InSbTe3 (single layer): finding the biaxial strain in its plane that gives the wanted mean nearest-neighbour distance

The task is to find the biaxial strain in its plane that brings the mean nearest-neighbour distance of InSbTe3 (single layer) to 2.957 Å, within 0.003 Å. Calculations with PBE in GPAW 26.7.0 answer it. We restrict the search to -3, -1.5, 0, +1.5 and +3 %, since the setup allows runs at these settings only.

The first run, at 0 %, gives 2.979 Å. The last run leaves the value too high. It is known that stretching a crystal usually moves its atoms apart. Accordingly, the next run takes -3 %, giving 2.947 Å.

Drawing a straight line through the last two results, we expect the target at about -2.1 %. The closest setting we can use is -1.5 %, which gives 2.963 Å. The target of 2.957 Å lies between the results for -3 % and -1.5 %, two neighbouring settings, but neither result falls within the tolerance. The closest is -1.5 %, with 2.963 Å. A straight line between the two results reaches the target at about -2.1 %.